Question: which of the 10 crystals that contain tin has a band gap of 5.64 eV, within 0.10 eV? The band gap is calculated with PBE0@PBE in GPAW, one candidate at a time. The crystal structures were relaxed beforehand with r2SCAN.

Already available for all candidates is the mean atomic mass:

| candidate | structure | mean atomic mass (u) |
|---|---|---|
| Hf2GeSnO8 | Cmmm | 56.36 |
| Rb2SnBr6 | Fm-3m | 85.45 |
| Si3Sn | C2/m | 50.74 |
| SnPbSeS | Amm2 | 109.24 |
| Cs2SnPbBr2Cl4 | I4/mmm | 89.33 |
| CsSnIBr2 | P4/mmm | 107.67 |
| KLaSn2O6 | Fm-3m | 51.14 |
| BaSnO3 | cubic perovskite | 60.81 |
| SrAl2SnO6 | I-42m | 35.63 |
| SnSiO4 | C222_1 | 35.13 |

Earlier results for crystals that contain tin show that those with a higher mean atomic mass mostly have a smaller band gap. This guides the choice among the candidates.

1. Run 1, Hf2GeSnO8: 4.56 eV.
2. The result falls short of the target. Next: SnSiO4, whose mean atomic mass is lower (35.13 u). Result: 5.66 eV.

This meets the target of 5.64 eV, so the search ends with this crystal.